The biaxial strain in the (11-20) plane at which HgPd5 (P3m1) reaches the wanted in-plane stress

Our aim was to tune the biaxial strain in the (11-20) plane until the in-plane stress of HgPd5 (P3m1) came within 0.1 GPa of 0.7 GPa. All runs were done in SevenNet 0.13.0 with SevenNet-0. The calculations could be done at -1, -0.5, +0.5 and +1 % only.

The first run, at +1 %, gives 1.4 GPa.

Since more stretching needs more tensile stress and our value was too high, it made sense to try -0.5 % next. That run gave -0.6 GPa.

From a straight line through the last two runs we expect the target at about +0.47 %. The nearest setting is +0.5 %, giving 0.7 GPa.

That lies within the tolerance of the target, so no more runs are needed.

Here are all of the runs from this section, listed in the order they were carried out.

```
strain (%),in-plane stress (GPa)
1,1.4
-0.5,-0.6
0.5,0.7
```